r2SCAN calculations in VASP 6.6.1 are used to find at which biaxial strain in the (010) plane the in-plane stress of WSiGe (C2/m) equals −10.07 GPa, within 1.00 GPa. The accessible settings are limited to -2.4, -1.2, +1.2 and +2.4 %, and no intermediate values can be run.

Starting at +2.4 %, the result is 10.22 GPa. At this stage the value is too high. Given that more stretching needs more tensile stress, +1.2 % is the setting to try next, and it gives 5.44 GPa. From a linear estimate through the last two runs, the target lies near −2.7 %. The run at −2.4 %, the closest available, gives −12.79 GPa. Since the results at −2.4 % and +1.2 % bracket the target, −1.2 % is tried next and gives −6.05 GPa. None of the available settings gives a result within the tolerance. The target of −10.07 GPa falls between the results of the neighbouring settings −2.4 % and −1.2 %. −2.4 % is the closer of the two, with −12.79 GPa, and a straight line between both results meets the target at about −1.9 %.